For GaInSe2 (single layer), the biaxial strain in its plane is varied until the band gap equals 1.396 eV within 0.020 eV. All runs use PBEsol in SIESTA 5.4.2. Calculations are possible at 0, +0.75, +1.5 and +2.25 % and at no other setting.

A first run at +0.75 % gives 1.532 eV. Too high. Since one run does not show which way to go, +1.5 % is tried next and gives 1.385 eV. With this, the target of 1.396 eV is matched within the tolerance. The search ends here. Exactly 1.396 eV would be expected at about +1.444 %, interpolating between runs.